Finding the biaxial strain in the (010) plane at which Zr3TiN2 (Pm) reaches a target in-plane stress

The question is at which biaxial strain in the (010) plane the in-plane stress of Zr3TiN2 (Pm) reaches -7.008 GPa, within 1.000 GPa. We answer it with PBEsol calculations in VASP 6.6.1. Only -2.4, -1.2, +1.2 and +2.4 % are possible settings for a run here.

Run one, at -2.4 %: -10.270 GPa. The value so far is too low. Since more stretching needs more tensile stress, the next setting to try is -1.2 %, and it gives -4.973 GPa. The target -7.008 GPa falls between the results for -2.4 % and -1.2 %, which sit next to each other in the list of settings. Both miss the tolerance. The best we can do is -1.2 %, with -4.973 GPa. Interpolating linearly, the target would be hit at about -1.7 %.